The question is which of 11 crystals that contain cobalt has a longitudinal speed of sound of 5.6 km/s, within 0.1 km/s. It is answered by calculating the longitudinal speed of sound of the candidates one by one, with PET-OMat-S in UPET 0.3.1.

For each candidate, the mean nearest-neighbour distance has been calculated before. The values are as follows.

| candidate | structure | mean nearest-neighbour distance (Å) |
|---|---|---|
| CoNi3B4 | Pm | 1.96 |
| Co3NiSi3Ge | R3 | 2.33 |
| Mn2FeCo5 | C2/m | 2.45 |
| MnCoPdPt | Pmmm | 2.68 |
| CoNi3RuSi10 | Imm2 | 2.34 |
| Ti2TaCo3 | Cm | 2.48 |
| Al2CoCu7 | Pm | 2.51 |
| Co3Ge2 | P-6m2 | 2.34 |
| Co2Ni2SiGe3 | Pm | 2.33 |
| K2InCoF6 | Fm-3m | 2.28 |
| Fe2CoPt | Pmmm | 2.53 |

For crystals that contain cobalt, the mean nearest-neighbour distance and the longitudinal speed of sound have mostly moved in opposite directions in earlier results: a larger mean nearest-neighbour distance went with a lower longitudinal speed of sound. The next candidate is chosen on this basis.

The first candidate is Al2CoCu7, for which a longitudinal speed of sound of 5.0 km/s is obtained.

The result lies below the target. For this reason Mn2FeCo5 is taken next, as its mean nearest-neighbour distance is smaller (2.45 Å). A value of 5.6 km/s is obtained.

The crystal that was sought has thus been found.